### Which pressure gives Ga2CdS4 (I-4) the band gap I wanted

To find the pressure that brings the band gap of Ga2CdS4 (I-4) to 2.14 eV (within 0.01 eV), I ran a series of LDA calculations in Quantum ESPRESSO. Keep in mind that I can only compute at 0, 1.5, 3 and 6 GPa.

I started at 1.5 GPa and got 2.18 eV.

That is too high, and one run doesn't tell me which way to go, so I made a second run at 3 GPa. It gives 2.21 eV.

Fitting a straight line to the last two points puts the target near −0.5 GPa, so I ran the closest available setting, 0 GPa, and got 2.14 eV.

Since this is within the tolerance, I ended the search here.